# Choice of biaxial strain in the (001) plane for a target effective hole mass in Ga2AsCl (Pmn2_1)

The task in this entry is to find the biaxial strain in the (001) plane at which the effective hole mass of Ga2AsCl (Pmn2_1) comes to 0.771 mₑ, with a tolerance of 0.040 mₑ. I use PBEsol in GPAW. Calculations can be done at -2, -1, 0, +1 and +2 % and at no other settings.

At 0 % the result is 0.612 mₑ.

The value is below the target. A single run does not tell me the direction, so I try +2 % next and get 0.407 mₑ.

A linear estimate from the last two runs puts the target near -1.6 %. I run at -2 %, the closest available setting, and get 1.125 mₑ.

With the target enclosed by the runs at -2 % and 0 %, I take -1 % from the interval between them and obtain 0.798 mₑ.

This result lies close enough to 0.771 mₑ, and the search ends after four runs.

Exactly 0.771 mₑ would, by interpolation between the runs, lie at about -0.85 %.